# Search over the shear strain between [100] and [001] for a target minimum direct gap of K3Ta2NbO9 (P4/mmm)

The aim is a minimum direct gap of 4.71 eV for K3Ta2NbO9 (P4/mmm), within 0.01 eV. The shear strain between [100] and [001] required is searched for with PBE0@PBE in GPAW. All calculations were performed on structures relaxed with PBEsol. No settings other than 0, +2.25, +4.5 and +6.75 % were considered in the runs.

At 0 %, the first run yields 4.76 eV.

Since the value at the extreme setting was already too high, the search is limited to the settings on one side. +4.5 % is tried next and gives 4.63 eV.

A linear estimate from the last two runs places the target at about +1.7 %, so the nearest available setting, +2.25 %, is used. It gives 4.71 eV.

This result lies within the tolerance, so no further runs are made.